Finding the biaxial strain in the (001) plane that gives V6PdPt (P4/mmm) a chosen density

In this part I wanted to find out at which biaxial strain in the (001) plane the density of V6PdPt (P4/mmm) reaches 9.059 g/cm³, within 0.005 g/cm³. To answer this I ran calculations with PBE in VASP 6.6.1. I could only run the calculations at -1, -0.5, 0, +0.5 and +1 %.

I began with a run at -0.5 %, which gave 9.085 g/cm³. The value so far was too high. Since stretching a crystal usually lowers its density, I moved to 0 %, which gave 9.061 g/cm³. The result is within the tolerance, which ended the search after two runs.